Which of 12 crystals that contain potassium has a maximum zone-centre phonon frequency without LO shift of 141.58 cm⁻¹, within 10.00 cm⁻¹? Candidates are calculated one after another with PET-MAD-S 1.6 in UPET 0.3.1. Below, the volume per atom of each candidate is given as found in earlier calculations.

<table>
<tr><th>candidate</th><th>structure</th><th>volume per atom (Å³)</th></tr>
<tr><td>K2ZnCdSb2</td><td>P-6m2</td><td>32.8</td></tr>
<tr><td>K4GeCS6</td><td>P-62m</td><td>28.1</td></tr>
<tr><td>KAl2TlCl8</td><td>Cmmm</td><td>26.0</td></tr>
<tr><td>KAgPdBr4</td><td>Pmmm</td><td>29.7</td></tr>
<tr><td>K4ZnAs2</td><td>R-3m</td><td>36.2</td></tr>
<tr><td>RbK3F4</td><td>Cmmm</td><td>19.7</td></tr>
<tr><td>K2BiSbTe4</td><td>C2/m</td><td>36.7</td></tr>
<tr><td>CsKCl2</td><td>Cmcm</td><td>35.9</td></tr>
<tr><td>K4Br3Cl</td><td>Cmmm</td><td>30.4</td></tr>
<tr><td>KClF2</td><td>R-3m</td><td>17.3</td></tr>
<tr><td>K2Ga3Cd3</td><td>R3m</td><td>24.8</td></tr>
<tr><td>K2CaZnF6</td><td>P4/mmm</td><td>15.3</td></tr>
</table>

In earlier results for crystals that contain potassium, crystals whose volume per atom is larger mostly had a lower maximum zone-centre phonon frequency without LO shift. The search follows this rule within the family.

The first candidate is KClF2, with a maximum zone-centre phonon frequency without LO shift of 480.24 cm⁻¹. With the result too high, KAgPdBr4 is chosen for its larger volume per atom of 29.7 Å³. It returns 249.57 cm⁻¹. A straight line through the last two results puts the target at a volume per atom of about 35.5 Å³. Of the remaining candidates, CsKCl2 comes nearest (35.9 Å³) and gives 193.07 cm⁻¹. Too high a value calls for a larger volume per atom. The candidate K2BiSbTe4, with 36.7 Å³, is calculated next and gives 136.51 cm⁻¹. With this result, the crystal sought has been found, and the search stops after four runs.